Films that contain silicon: selection by ionisation energy

Among 13 films that contain silicon, we look for one with an ionisation energy of 6.45 eV ± 0.08 eV. Candidates are calculated one by one with LDA in CP2K. Before these calculations, each structure was relaxed with PBE. The band gap of each candidate is known from earlier calculations and listed below.

| candidate | crystal structure | film | band gap (eV) |
|---|---|---|---|
| SiC(110) | zinc blende | 13.9 Å, H-capped | 1.691 |
| SiGe6(100) | C2/m | 16.3 Å, H-capped | 0.545 |
| Si15As2N18(0001) | – | 7 Å, As at the surface | 1.214 |
| Y2Si2O7(110) | C2/m | 5.4 Å | 3.466 |
| K2CdSiSe4(100) | I-4 | 7.5 Å | 1.410 |
| Si3GeC2(100) | Imm2 | 6.5 Å | 0.329 |
| SnSiO4(010) | Cmmm | 13.0 Å | 1.246 |
| Si15Sb2N18(0001) | – | 7 Å, Sb at the surface | 1.478 |
| CaAl2Si2(11-20) | P-3m1 | 4.2 Å | 0.717 |
| Si2Ge(001) | C2/m | 4.5 Å, H-capped | 1.740 |
| SiGe2Sn(11-20) | R3m | 8.4 Å, H-capped | 0.950 |
| Si4Ge(100) | C2/m | 16.9 Å, H-capped | 0.890 |
| Zn3Si2GeN6(10-10) | P31m | 4.7 Å | 1.033 |

Since earlier results for films that contain silicon mostly pair a larger band gap with a higher ionisation energy, the search is guided by the band gap.

1. Starting with K2CdSiSe4(100), the calculation gives 5.28 eV.
2. The result is below the target. A larger band gap is needed, so Si2Ge(001) (1.740 eV) comes next and gives 4.89 eV.
3. Si2Ge(001) moved the result away from the target, against the rule of thumb. So band gap is not all that counts. The search continues. To raise the result, the next crystal has a larger band gap: Y2Si2O7(110), 3.466 eV, giving 6.43 eV.

This is the crystal sought, and the search stops here after three runs.